Determination of the share of Sn replaced by Ge that gave Sn3N4 (P6_3/m) the wanted band gap

For Sn3N4 (P6_3/m), the share of Sn replaced by Ge was sought at which the band gap equalled 1.30 eV to within 0.08 eV. All runs used PBE in SIESTA 5.4.2. The structures were not relaxed in these runs. They had been relaxed earlier with PBEsol. The calculations could be set up at 16.7, 66.7, 83.3 and 100 % and at no other settings.

A first calculation at 66.7 % returned 1.15 eV. The first value was below the target. A probe at 100 % was made next and yielded 2.10 eV.

With the target between the values at 66.7 % and 100 %, 83.3 % was chosen next, giving 1.55 eV. No setting met the tolerance. The target of 1.30 eV lay between the results for the neighbouring settings 66.7 % and 83.3 %, but neither result was close enough. The closest was 66.7 %, with 1.15 eV. Linear interpolation between the two put the target at about 73 %.